To find the biaxial strain in the (001) plane at which the mean nearest-neighbour distance of Hg4Se3S (P-43m) is 2.5918 Å, within 0.0010 Å, I ran a series of calculations with PBEsol in Quantum ESPRESSO. Runs are possible only at -2.4, -1.2, 0, +1.2 and +2.4 %, so that is the set of settings to choose from.

To begin with I tried 0 %, which gave 2.5973 Å. Since the value was too high and stretching a crystal usually moves its atoms apart, the sensible next step was -2.4 %. It gave 2.5877 Å. A linear estimate from the last two runs gives roughly -1.4 %, and since -1.2 % is the nearest available setting, I ran that and obtained 2.5923 Å. Since this lies within the tolerance, the search was complete after three runs.